The question here is at which pressure the lattice parameter a of Si (P6_3/mmc) reaches 3.82 Å, to within 0.01 Å. We answer it with PET-OMat-S calculations in UPET 0.3.1. The available settings are 0, 2, 4 and 8 GPa. Any answer therefore has to be one of these values.

Our first calculation is at 0 GPa. The result is 3.86 Å.

The result so far is too high. Since pressure usually shortens the lattice parameters, the next setting should lie on the side that corrects this, so we ran 2 GPa, which gave 3.83 Å.

This result meets the target within the tolerance, so we stopped the search at this point.